For NiPdO2 (R-3m), I searched for the biaxial strain in the (0001) plane that sets its in-plane stress to 2.7 GPa, within 0.3 GPa, using r2SCAN-L in VASP. The settings available to me were limited to -1, -0.5, +0.5 and +1 %.

I started at −0.5 % and got −1.6 GPa. So far the value was too low. It is well established that more stretching needs more tensile stress, so the next setting to try was +1 %, and it gave 2.9 GPa. This falls within the tolerance, and I stopped there. If I interpolate between my runs, the value should be exactly 2.7 GPa near +0.933 %.